Which of 9 crystals that contain phosphorus has a longitudinal speed of sound of 6.3 km/s, within 0.1 km/s? I calculate the longitudinal speed of sound with GFN1-xTB in tblite, one candidate at a time.

Before starting, I list the volume per atom of the candidates, which earlier calculations have already provided.

<table>
<tr><th>candidate</th><th>structure</th><th>volume per atom (Å³)</th></tr>
<tr><td>In2AsP</td><td>Ima2</td><td>27.2</td></tr>
<tr><td>Al4In4P7N</td><td>Cm</td><td>22.6</td></tr>
<tr><td>Ga3SbAs2P2</td><td>Cm</td><td>22.0</td></tr>
<tr><td>Al5SbP4</td><td>Imm2</td><td>21.9</td></tr>
<tr><td>Al4GaAs4P</td><td>R3m</td><td>22.0</td></tr>
<tr><td>GaIn2AsP2</td><td>I-4m2</td><td>25.2</td></tr>
<tr><td>InP</td><td>R-3m</td><td>27.7</td></tr>
<tr><td>GaAlP2</td><td>P3m1</td><td>21.9</td></tr>
<tr><td>Ga3AsP2</td><td>P3m1</td><td>23.0</td></tr>
</table>

Earlier results for crystals that contain phosphorus show that those with a larger volume per atom mostly have a lower longitudinal speed of sound. I use this to choose the next candidate. Starting with GaIn2AsP2, I find 4.5 km/s. Too low. The next candidate should have a smaller volume per atom, so I pick Al5SbP4 (21.9 Å³), which gives 6.4 km/s. This is the crystal I was after, which ends the search.